## A search over crystals of three elements for a target minimum direct gap

Among 12 crystals of three elements, which one has a minimum direct gap close to 2.0 eV? We accept anything within 0.2 eV. Each run is an r2SCAN calculation in the unnamed plane-wave code.

The table below lists the formation energy for each candidate. These values come from earlier calculations.

| candidate | structure | formation energy (eV/atom) |
|---|---|---|
| LaTaSe4 | Cmc2_1 | -1.3124 |
| KAsO2 | R-3m | -1.0425 |
| Cd2TeSe | P3m1 | -0.6439 |
| Ga7As6P | R3 | -0.4668 |
| HfGe3O8 | I4/mmm | -1.6348 |
| MgHgS2 | Cm | -0.9413 |
| Y2Hf2O7 | C2/m | -3.7515 |
| Si3SnO8 | R3m | -2.5171 |
| BePbN2 | I-42d | 0.0307 |
| HfSnO3 | cubic perovskite | -2.5311 |
| ScSbO4 | I-4 | -2.1921 |
| NbFeSb | half-Heusler | -0.2566 |

Here is a rule of thumb for crystals of three elements. When the formation energy is higher, the minimum direct gap is mostly smaller. Earlier results support this, and we use it to choose.

We calculate NbFeSb first and get 1.4 eV.

Below target. We go to Ga7As6P, with its lower formation energy of -0.4668 eV/atom, and get 1.2 eV.

The rule of thumb fails for Ga7As6P. Its result is further from the target. The formation energy is only part of the picture. We fell short. So we pick KAsO2, which has a lower formation energy of -1.0425 eV/atom. The result is 2.0 eV.

This is close enough to 2.0 eV. So this crystal is the one we wanted.